We want to find, among 14 crystals of three elements, one whose Debye temperature is 573 K to within 20 K. Each candidate is calculated in turn with LDA in SIESTA 5.4.2. Earlier calculations give the volume per atom for every candidate, as listed in the following table.

| candidate | volume per atom (Å³) |
|---|---|
| CdCoO2 (P-4m2) | 12.9 |
| CaSiGe (R3m) | 22.0 |
| Hf2CoPd (Heusler) | 15.9 |
| NbVN2 (P-3m1) | 9.4 |
| AlRu2Mo (Heusler) | 13.7 |
| SrHfCu10 (P6/mmm) | 13.5 |
| HfWN2 (P-6m2) | 10.6 |
| LiCu3O2 (R-3m) | 11.8 |
| Sr3PbS4 (Pm-3m) | 25.8 |
| HfNbC2 (P4/mmm) | 11.4 |
| Cu4ICl3 (P-43m) | 20.0 |
| SrPb3S4 (Pm-3m) | 25.5 |
| Hf3TaC4 (Pm-3m) | 11.6 |
| AlAgTe2 (I-42d) | 29.1 |

Earlier results help here. Among crystals of three elements, those whose volume per atom is larger mostly have a Debye temperature that is lower, and this guides the choice. A first calculation for NbVN2 yields a Debye temperature of 837 K. The result is too high. Following the rule of thumb, we pick Hf2CoPd, which has a larger volume per atom of 15.9 Å³, and obtain 218 K. From a linear estimate based on the last two candidates, a volume per atom of about 12.2 Å³ should meet the target. The nearest remaining crystal is LiCu3O2, with 11.8 Å³, and its result is 148 K. The result for LiCu3O2 moved away from the target, against the rule of thumb, so the volume per atom is evidently not all that matters. Since the result is too low, we move to HfWN2, whose volume per atom of 10.6 Å³ is smaller. Its result is 571 K. This is the crystal we wanted, and the search ended after four runs.